## Tuning the in-plane stress of NiAs (NiAs type) by biaxial strain in the (0001) plane

For NiAs (NiAs type), the aim is an in-plane stress of -2.75 GPa within 0.50 GPa, reached by varying the biaxial strain in the (0001) plane. The runs use r2SCAN in the unnamed code. Calculations are available only at the settings -2, -1, +1 and +2 %.

A first calculation at +1 % yields 2.62 GPa. It is known that more stretching needs more tensile stress. As the result so far is too high, the search moves to -2 %, where the value is -5.49 GPa.

By a linear estimate through the last two points, the target lies at about -1.0 %. The next run therefore uses -1 % and gives -2.74 GPa. This value lies within the tolerance of the target, so the search stops here.

The following table gives all runs in the order in which they were carried out.

| strain (%) | in-plane stress (GPa) |
|---|---|
| 1 | 2.62 |
| -2 | -5.49 |
| -1 | -2.74 |